## Search over biaxial strain in the (100) plane for a chosen band gap in Ba2ZrSnO6 (P4/mmm)

Aim: find the biaxial strain in the (100) plane at which Ba2ZrSnO6 (P4/mmm) has a band gap of 2.6 eV, within 0.1 eV. Calculations with r2SCAN in VASP. The crystal structures were relaxed beforehand with PBEsol. Available settings for the runs: -1.5, 0, +1.5 and +3 %. No other values can be run.

Initial setting -1.5 %. Result: 3.2 eV.

The starting setting was the end of the available range, and its value was too high. The search can move in one direction only. Next: +1.5 %, giving 2.6 eV. That meets the target 2.6 eV within tolerance. Search stopped after two runs.